At which biaxial strain in the (0001) plane does the in-plane stress of Si2Ge2SnC (P3m1) reach 4.073 GPa, within 0.400 GPa? We answer this with calculations using PBEsol in the unnamed code. Only the following settings can be used in a run: -2, -1, +1 and +2 %.

Run 1 is at +1 % and gives 2.058 GPa. The next run uses +2 % and gives 3.947 GPa. This choice follows from two facts: the value so far is too low, and more stretching needs more tensile stress. This result is within the tolerance, and the search ends after two runs.